Which of 9 crystals that contain boron has a formation energy of -0.3646 eV/atom, within 0.0200 eV/atom? We calculate formation energy for one candidate at a time, at the LDA level with CP2K 2026.2. For each candidate, the volume per atom from earlier calculations is shown below.

| candidate | structure | volume per atom (Å³) |
|---|---|---|
| GaAg2BS4 | I-4 | 17.8 |
| Ni6BAs2 | P-62m | 10.4 |
| Ni6Si2B | P-62m | 9.7 |
| Al2BP3 | P3m1 | 17.1 |
| InB5P3N3 | Amm2 | 12.9 |
| TiAl2B6 | R-3m | 8.2 |
| GaInBP3 | Imm2 | 18.1 |
| Ga3BP4 | R3m | 17.6 |
| InB5As6 | Amm2 | 19.1 |

For crystals that contain boron, earlier results show that a larger volume per atom mostly goes with a higher formation energy. This trend guides the choice of the next candidate.

The calculation for Al2BP3 comes first and returns -0.3313 eV/atom.

Since the value is too high, InB5P3N3 is tried next, having a smaller volume per atom of 12.9 Å³. It yields 0.0097 eV/atom.

With InB5P3N3, the rule of thumb based on volume per atom fails, and the result moves away from the target. The search continues. Next is TiAl2B6, whose volume per atom of 8.2 Å³ is smaller. Its result is -0.3661 eV/atom.

With this, the crystal sought is found after three runs.